Matching a required effective electron mass within a set of crystals of space group P3m1

This search targets an effective electron mass of 0.473 mₑ (within 0.030 mₑ) among 11 crystals of space group P3m1. I calculate candidates one by one with WC in SIESTA 5.4.2. From earlier calculations, I have the following values of band gap for the candidates.

| candidate | band gap (eV) |
|---|---|
| ZnPb3Se4 | 0.75 |
| Mg3HgSeS3 | 1.35 |
| LuScO3 | 3.56 |
| ZnPbSeS | 0.72 |
| Cd8Se3S5 | 0.68 |
| LaScO3 | 3.53 |
| Al2GaB3N6 | 3.46 |
| Ca3SiS | 0.77 |
| ZrSiC2 | 0.85 |
| Al2Ga3InP6 | 0.95 |
| CsKHfF6 | 7.45 |

Earlier results for crystals of space group P3m1 show that those with a larger band gap mostly have a larger effective electron mass. I use this trend to guide the choice of the next candidate.

The first candidate is LaScO3, for which I obtain 1.019 mₑ.

The result exceeds the target. I therefore choose Cd8Se3S5, whose band gap is smaller at 0.68 eV, and obtain 0.092 mₑ.

From a linear estimate based on the last two results, I expect the target near a band gap of 1.85 eV. The nearest remaining candidate is Mg3HgSeS3, at 1.35 eV, which yields 0.168 mₑ.

Too low. A crystal with a larger band gap comes next, namely Al2GaB3N6 at 3.46 eV, which gives 0.592 mₑ.

For a target of 0.473 mₑ, the results so far narrow the expected band gap to the interval from 1.35 eV to 3.46 eV. None of the untried candidates lies within this interval, and the search therefore ends without a hit. The best result, obtained for Al2GaB3N6, was 0.592 mₑ.